Screening crystals of space group P-4m2 for a chosen elastic constant C44

Out of 8 crystals of space group P-4m2, we want the one with an elastic constant C44 of 21.97 GPa, within 4.00 GPa. Candidates are calculated in turn with PET-OMat-S, using UPET.

For each candidate, the volume per atom is already known from earlier calculations, as listed here.

```
candidate    volume per atom (Å³)
In4SbP2N                   25.528
Mg4TeSeS2                  26.593
FeNi3PtIr3                 12.964
MnFeNi3Pd3                 13.106
Ni3Pt3Sn2                  14.961
Na2CoNiAs2                 18.109
Mn3Co3Si2                  11.331
In2Co3Ni3C2                11.428
```

The choice follows a trend seen for crystals of space group P-4m2. Earlier results show that a larger volume per atom mostly comes with a lower elastic constant C44.

First up is In2Co3Ni3C2, which gives 50.00 GPa.

Above the target, so a larger volume per atom is next: MnFeNi3Pd3 with 13.106 Å³. Result: 95.09 GPa.

Against the rule of thumb, MnFeNi3Pd3 landed further from the target. The volume per atom clearly is not the whole story, so we keep going. Since that is too high, we choose In4SbP2N, with a larger volume per atom of 25.528 Å³, and obtain 32.11 GPa.

That is too high, so the next pick has a larger volume per atom: Mg4TeSeS2, at 26.593 Å³. It gives 20.03 GPa.

So this crystal is the one we were looking for.